Finding the strain along [010] under uniaxial stress that gives SnS (Pnma) a set band gap

Task: find the strain along [010] under uniaxial stress at which the band gap of SnS (Pnma) reaches 1.54 eV within 0.01 eV, using GLLB-SC calculations in GPAW 26.7.0. The crystal structures were relaxed beforehand with HSE06. Runs can be made at -2.25, -1.5, -0.75 and 0 % only.

First, at −1.5 %, the result is 1.49 eV. Too low, so a probe at 0 % follows and gives 1.61 eV. The last two runs, joined by a straight line, point to about −0.88 %. At −0.75 %, the closest available, the result is 1.54 eV. The target of 1.54 eV is met within the tolerance, and the search stops here.